Calculations with MACE 0.3.16 at the MACE-MPA-0 level were carried out candidate by candidate to find which of 9 crystals of space group P3m1 has an elastic constant C11 of 80 GPa within 8 GPa.

The following table collects the volumes per atom of the candidates, which are known from earlier calculations.

```
candidate     volume per atom (Å³)
Si3Sn13                      32.50
AlCuIr                       13.68
ZrMoN                        13.85
LaAgTeO                      25.94
Ta2V3CN4                      9.82
GaIn2Sb3                     34.01
SrZn2SbAs                    25.47
Al2GaSbAs2N2                 18.67
Zn2Cd3CuO6                   14.45
```

For crystals of space group P3m1, earlier results indicate that the elastic constant C11 is mostly lower where the volume per atom is larger. We use this to guide the choice.

1. We began with LaAgTeO, whose elastic constant C11 comes out as 67 GPa.
2. As the result is too low, SrZn2SbAs was taken next because of its smaller volume per atom, 25.47 Å³, and it gives 84 GPa.

This matches the target of 80 GPa within the tolerance, so this crystal is the one in question.